Matching a wanted shear modulus within crystals that contain gallium

Among 10 crystals that contain gallium, we seek one whose shear modulus equals 63 GPa within 2 GPa, evaluating the candidates one after another with PET-OMat-S in UPET 0.3.1. Earlier calculations provide the mean nearest-neighbour distance for every candidate, as summarised below.

```
candidate    structure  mean nearest-neighbour distance (Å)
AlGa5N6             Pm                                1.944
AlGa8InAs10        P-4                                2.498
YGa2            P6/mmm                                2.685
AlGa2In3Sb6       P3m1                                2.754
GaFe2N3           Imm2                                1.861
GaIn3Bi3As        Pmm2                                2.821
GaIn2As3          P3m1                                2.587
Al2Ga4As3P3         P1                                2.409
Al2GaIn2N5         R3m                                1.966
NbGa2Ru          I-4m2                                2.761
```

Earlier results for crystals that contain gallium show that those with a larger mean nearest-neighbour distance mostly have a lower shear modulus, and this guided the choice of candidates.

Starting with NbGa2Ru, the calculated shear modulus is 30 GPa.

This is too low, so a crystal with a smaller mean nearest-neighbour distance comes next: Al2Ga4As3P3, whose mean nearest-neighbour distance is 2.409 Å. It gives 43 GPa.

From the last two results, a linear estimate suggests a mean nearest-neighbour distance of about 1.867 Å. Among the remaining crystals, GaFe2N3 (1.861 Å) lies nearest and gives 63 GPa.

This crystal therefore meets the target of 63 GPa, which completes the search after three runs.